For Na2Se (antifluorite), the volume per atom is to be brought to 25.63 Å³ within 0.07 Å³ by choosing the biaxial strain in the (110) plane. Runs use PBEsol in Quantum ESPRESSO. Calculations are limited to -2, -1, 0, +1 and +2 %.

A first run is made at 0 %. It gives 25.98 Å³. So far the result is too high. It is known that stretching a crystal usually gives it more volume. The search therefore moves to -2 %, which gives 25.29 Å³. On a linear estimate the target lies at about -1.0 %. The nearest setting that can be used is -1 %. It gives 25.64 Å³. That meets the target of 25.63 Å³ within the tolerance, so no further runs are needed.